The task is to find the pressure for which the lattice parameter a of InP (wurtzite) equals 4.1935 Å, allowing 0.0020 Å. Runs are done with PBE in VASP 6.6.1. Possible settings for the runs: 0, 0.5, 1 and 1.5 GPa only.

First run at 0 GPa: 4.2065 Å.

As the value is too high and pressure usually shortens the lattice parameters, the search moves to 0.5 GPa. This gives 4.1947 Å. This is close enough to 4.1935 Å, so the search ends here, after two runs.